**Searching films that contain phosphorus for a target ionisation energy**

This search goes through 13 films that contain phosphorus to find one with an ionisation energy of 4.882 eV within 0.080 eV. Candidates are calculated one by one using PBEsol in the unnamed plane-wave code. Earlier calculations give the mean nearest-neighbour distance for each of the candidates, as listed below.

<table>
<tr><th>candidate</th><th>crystal structure</th><th>film</th><th>mean nearest-neighbour distance (Å)</th></tr>
<tr><td>Ba4P2O(110)</td><td>Cmce</td><td>9.7 Å</td><td>2.751</td></tr>
<tr><td>In2PN(110)</td><td>Pmc2_1</td><td>13.3 Å</td><td>2.223</td></tr>
<tr><td>BaAgP(11-20)</td><td>P6_3/mmc</td><td>4.4 Å</td><td>2.668</td></tr>
<tr><td>Ba2CuP2O8(001)</td><td>C2/m</td><td>13.2 Å</td><td>1.736</td></tr>
<tr><td>SrCaZn4P4(010)</td><td>C2/m</td><td>8.0 Å</td><td>2.472</td></tr>
<tr><td>CuP2(110)</td><td>P2_1/c</td><td>3.5 Å</td><td>2.226</td></tr>
<tr><td>In3P2N(11-20)</td><td>P3m1</td><td>5.9 Å</td><td>2.319</td></tr>
<tr><td>Ga4SbAsP2(11-20)</td><td>R3m</td><td>4.0 Å</td><td>2.362</td></tr>
<tr><td>GaSbP2(010)</td><td>Ima2</td><td>9.6 Å</td><td>2.391</td></tr>
<tr><td>SrCaCu2P2(11-20)</td><td>P-3m1</td><td>6.0 Å</td><td>2.465</td></tr>
<tr><td>HgP4(010)</td><td>P2_1/c</td><td>10.4 Å</td><td>2.265</td></tr>
<tr><td>GaInP2(11-20)</td><td>P3m1</td><td>10.0 Å</td><td>2.385</td></tr>
<tr><td>Na2PS3(110)</td><td>C2/m</td><td>16.7 Å</td><td>2.291</td></tr>
</table>

Within films that contain phosphorus, earlier results link the two properties. Crystals with a larger mean nearest-neighbour distance mostly have a lower ionisation energy, and we pick the next candidate with this in mind.

For Ba4P2O(110), the first crystal we try, the result is 2.538 eV.

To bring the result up, we choose CuP2(110), whose mean nearest-neighbour distance of 2.226 Å is smaller. Its result is 4.881 eV.

With this result, the crystal we were after has been found.